Which of the crystals that contain oxygen reaches a given band gap

To find a crystal with a band gap of 2.2 eV, within 0.2 eV, candidates from a set of 9 crystals that contain oxygen are calculated one by one. The calculations use PBEsol in VASP. The following table collects the formation energy of the candidates, as found in earlier calculations.

| candidate | structure | formation energy (eV/atom) |
|---|---|---|
| CaLi2SiO4 | I-42m | −2.78 |
| Ti2SiGeO8 | C2/m | −2.70 |
| AlFe4GeO8 | F-43m | −1.58 |
| Mg4Zn3O7 | R3m | −2.21 |
| MgBe2B2O6 | Pnnm | −2.46 |
| LiGaO2 | I4_1/amd | −2.05 |
| CdCo4O5 | Cm | −0.72 |
| TaGaO4 | I4_1/amd | −2.44 |
| Sr4TeO3 | Pm-3m | −1.97 |

Among crystals that contain oxygen, earlier results suggest that the band gap mostly falls as the formation energy rises. The search uses this to choose the next candidate.

First, AlFe4GeO8 is calculated. Its band gap is 0.0 eV.

The last result is too low, so a crystal with a lower formation energy is next: Mg4Zn3O7, whose formation energy is −2.21 eV/atom. It gives 2.3 eV.

This crystal meets the target of 2.2 eV, which ends the search.